Setting the elastic constant C11 of Ag (fcc) with the pressure: a worked example

The target is an elastic constant C11 of 171 GPa for Ag (fcc). A deviation of up to 2 GPa is acceptable. We change the pressure and calculate with PET-OMAD-S in UPET. Only the following settings can be chosen for a run: 0, 3, 6 and 9 GPa.

First we try 0 GPa. We obtain 148 GPa. A result that is too low at the outermost setting leaves only one direction open. The subsequent run therefore used 3 GPa, for which the value was 171 GPa. We have hit the target within the tolerance. The search is over.